**Matching a target mean nearest-neighbour distance in SiC (wurtzite) by varying the biaxial strain in the (0001) plane**

The question here is at which biaxial strain in the (0001) plane the mean nearest-neighbour distance of SiC (wurtzite) reaches 1.8810 Å, within 0.0010 Å. We answer it with PBE calculations in Quantum ESPRESSO. The available settings for this search are -0.75, 0, +0.75 and +1.5 %, so the answer has to be taken from these alone.

A first calculation at +0.75 % gives a value of 1.9031 Å. Because stretching a crystal usually moves its atoms apart, a result that is too high tells us which side of the range to try next. We therefore choose -0.75 % and obtain 1.8816 Å. This lies within the tolerance, which completes the search.